This memo describes a search for the biaxial strain in the (0001) plane at which Ga4SeS3 (P3m1) has a minimum direct gap of 1.043 eV, within 0.020 eV. Each run is a calculation with PBE+D3(BJ) in VASP 6.6.1. The available settings are limited to 0, +0.5, +1 and +1.5 %, and no runs are possible between or beyond them.

We start at 0 %, which gives 1.393 eV. The starting setting sat at the edge of what is available, and the value it produced is too high. That leaves only settings on one side. Running +0.5 % next gives 1.279 eV. The straight line through the last two points crosses the target at about +1.54 %. Running at +1.5 %, the closest available setting, gives 1.051 eV. With this result inside the tolerance, the search for 1.043 eV is complete after three runs.